The question addressed here is which biaxial strain in the (001) plane gives InP (zinc blende) a minimum direct gap of 0.55 eV, with a tolerance of 0.01 eV. The answer is obtained from LDA calculations in SIESTA. Runs can be carried out at -2, -1, 0, +1 and +2 % only.

A first calculation is carried out at −1 %. It gives 0.69 eV.

This is too high. Since a single run does not show in which direction to move, a second run is made at +1 %, giving 0.55 eV.

This value agrees with the target of 0.55 eV within the tolerance, so no further run is required.